## The density of crystals that contain tungsten and the choice of one crystal to match a target

We searched among 8 crystals that contain tungsten for one with a density of 5.2 g/cm³, within 0.3 g/cm³, calculating the density of one candidate at a time with SevenNet-0 in SevenNet. Before any runs were made, the mean atomic mass of every candidate was available, and the table listed it.

| candidate | mean atomic mass (u) |
|---|---|
| TaW (CsCl type) | 182.39 |
| Nb3W3C2N4 (Cm) | 75.86 |
| W2Mo4Si3C3 (P321) | 72.65 |
| HfWO5 (I4mm) | 63.19 |
| W2C (Pbcn) | 126.56 |
| TiWSi (P-62m) | 86.60 |
| MnW (CsCl type) | 119.39 |
| Hf2V2WMo (C2/m) | 123.11 |

For crystals that contain tungsten, earlier results indicated that a higher mean atomic mass mostly went with a higher density. We used this to choose among the candidates.

A first run was made for Nb3W3C2N4, giving 11.6 g/cm³. Being too high, the result led to the choice of HfWO5, a crystal with a lower mean atomic mass of 63.19 u, which yielded 5.3 g/cm³. For HfWO5, the calculation gave 5.3 g/cm³, which met the target of 5.2 g/cm³.